# Si3Sn (P-4m2): finding the strain along [110] under uniaxial stress that gives a chosen volume per atom

We seek the strain along [110] under uniaxial stress at which the volume per atom of Si3Sn (P-4m2) comes to 24.025 Å³, within 0.010 Å³. Each run is a calculation with PBE in VASP. Runs are possible at 0, +0.75, +1.5 and +2.25 % and at no other setting.

The first run, at 0 %, gives 23.868 Å³.

At this stage the value is too low. Because stretching a crystal usually gives it more volume, the search moves to +1.5 %. The result is 24.026 Å³.

At +1.5 %, the value of 24.026 Å³ lies within the tolerance. The search ends after two runs.

By interpolation, a value of precisely 24.025 Å³ corresponds to about +1.491 %.